At which biaxial strain in the (010) plane does the volume per atom of GaIn4Sb4P (Cm) reach 32.036 Å³, within 0.090 Å³? We answer this with PBE calculations in Quantum ESPRESSO. The available settings are -2, -1, 0, +1 and +2 %. Runs at any other setting are not possible.

Our first calculation is at +2 %. It yields 33.813 Å³. So far the result is too high. Because stretching a crystal usually gives it more volume, the next setting is +1 %. It gives 33.333 Å³.

The linear estimate from the last two runs is about -1.7 %. The closest setting we can use is -2 %. There the result is 32.024 Å³. The value matches 32.036 Å³ within the tolerance, and no further run is needed.